We searched for the share of S replaced by Te at which the maximum zone-centre vibration frequency of GaCuS2 (I-42d) equals 339 cm⁻¹ to within 6 cm⁻¹. All runs used r2SCAN as implemented in the unnamed code. Runs can be performed at 0, 25, 50, 75 and 100 %, and at no other setting.

At 75 %, the first calculation gave 301 cm⁻¹. Since one run alone gives no direction and the value was too low, a second run followed at 25 %. It yielded 336 cm⁻¹. This lies within the tolerance of the target value. No further runs are needed.